My aim is a crystal among 13 crystals that contain niobium with a mean nearest-neighbour distance of 2.786 Å, give or take 0.030 Å. I run WC calculations in Quantum ESPRESSO for one candidate after another.

The following table lists the known mean atomic mass for each candidate.

| candidate | mean atomic mass (u) |
|---|---|
| TiNbSi2 (Cmmm) | 49.2 |
| TaNbN (P4/nmm) | 96.0 |
| NbRh (P4/mmm) | 97.9 |
| ZrNbN2 (P-6m2) | 53.0 |
| NbV (CsCl type) | 71.9 |
| NbN (WC type) | 53.5 |
| SrNbO3 (cubic perovskite) | 45.7 |
| NbWSiC (P3m1) | 79.2 |
| TaNbC2 (P-6) | 74.5 |
| NbCoO4 (Cmmm) | 36.0 |
| NbWC2 (P-6m2) | 75.2 |
| Nb3Sn (Cu3Au type) | 99.4 |
| Na2TaNbO6 (Fm-3m) | 41.6 |

Earlier results for crystals that contain niobium show that those with a higher mean atomic mass mostly have a larger mean nearest-neighbour distance, and I used this to guide my choice.

First I calculated NbN, and the mean nearest-neighbour distance is 2.221 Å.

The value is too low. So the next pick is TaNbN, whose mean atomic mass is higher, at 96.0 u. It gives 2.209 Å.

For TaNbN the value moved the wrong way, contrary to what the rule of thumb suggests. So the mean atomic mass does not decide everything, and I carry on. Since the result is too low, I moved to Nb3Sn, whose mean atomic mass is higher at 99.4 u. The result is 2.960 Å.

Since the result is too high, I moved to NbRh, whose mean atomic mass is lower at 97.9 u. The result is 2.776 Å.

I therefore ended the search here, since this is the crystal I set out to find.